**Adjusting the thickness of a film with (11-20) faces to reach a wanted minimum direct gap in ZnCdTeSe (R3m)**

The minimum direct gap of ZnCdTeSe (R3m) depends on the thickness of a film with (11-20) faces. We look for the thickness of a film with (11-20) faces at which it equals 1.57 eV, within 0.02 eV. All runs use r2SCAN in the unnamed plane-wave code. The crystal structures were relaxed beforehand with PBE. The calculations are limited to the settings 6.6, 10.9, 15.3 and 19.7 Å.

Step 1: run at 10.9 Å. The value is 1.72 eV. This is too high. One run alone does not tell us which way to go, so we try 6.6 Å. It gives 1.92 eV.

We moved away from the target. The next setting, 15.3 Å, lies on the other side. There we get 1.56 eV. The tolerance is met. The search took three runs.